The search covers 9 crystals that contain germanium and seeks a Debye temperature of 536.43 K, within 20.00 K, using CHGNet 0.3.0 in the chgnet package for one candidate after another. For each candidate, the mean nearest-neighbour distance is already known from earlier calculations:

\begin{tabular}{lrr}
\hline
candidate & structure & mean nearest-neighbour distance (Å) \\
\hline
GeO2 & rutile & 1.90 \\
Si3GeC4 & P-43m & 1.91 \\
GeTe & rock salt & 3.01 \\
GeC & zinc blende & 1.99 \\
ZrGeO4 & Pmn2\_1 & 1.98 \\
CsGeBr3 & cubic perovskite & 3.03 \\
Ti3GeS4O & P-6m2 & 2.22 \\
Ge7Sn & P-43m & 2.52 \\
CsRbGeF6 & F-43m & 2.14 \\
\hline
\end{tabular}

In earlier results for crystals that contain germanium, the Debye temperature is mostly lower when the mean nearest-neighbour distance is larger. The candidates are chosen with this in mind. A calculation for GeTe, the first candidate, gives a Debye temperature of 99.82 K. The result falls short of the target. The search moves to a smaller mean nearest-neighbour distance and takes CsRbGeF6 (2.14 Å), which gives 138.54 K. The value is too low, so GeO2, with a smaller mean nearest-neighbour distance of 1.90 Å, comes next and gives 633.83 K. By a linear estimate, the target corresponds to a mean nearest-neighbour distance of about 1.95 Å. Of the candidates left, ZrGeO4 with 1.98 Å comes closest and returns 553.65 K. The search ends here, after four runs, with this crystal as the answer.